The question is at which biaxial strain in the (001) plane the in-plane stress of MnZnTe2 (P-4m2) reaches 0.69 GPa, within 0.07 GPa. Calculations with PBEsol in VASP are used to answer it. No settings other than -1.5, -0.75, +0.75 and +1.5 % can be run.

At -0.75 %, the first calculation gives -0.34 GPa. The value so far is too low. It is known that more stretching needs more tensile stress. The next run therefore uses +1.5 %, which gives 0.65 GPa. This result is within the tolerance. No further run is needed.